Using PBE in VASP, we look for the strain along [0001] under uniaxial stress at which AlB2AsP2 (P3m1) reaches a mean nearest-neighbour distance of 2.0636 Å, allowing a deviation of 0.0020 Å. The calculations can only be run at the following settings: -1.2, 0, +1.2 and +2.4 %.

The first run, at +1.2 %, gives 2.0539 Å. Our current result is too low. We know from physics that stretching a crystal usually moves its atoms apart. This points to +2.4 % as the next setting, and the calculation gives 2.0645 Å.

With this value inside the tolerance, the search is complete after two runs. Interpolating between the calculated points gives about +2.30 % as the setting for exactly 2.0636 Å.